Calculations with r2SCAN, run in VASP, are used to find the biaxial strain in the (100) plane at which SiGeSn2O8 (Pmmm) has a band gap of 1.890 eV to within 0.020 eV. No settings other than -1, 0, +1 and +2 % are available for calculation.

The search starts at 0 %, which gives 2.075 eV. Too high, but a single run cannot show which way to go. A second run at +1 % gives 1.974 eV. By a linear estimate the target lies at about +1.8 %. The nearest setting is +2 %, and it returns 1.883 eV. The result is close enough to the target, and no further runs are needed.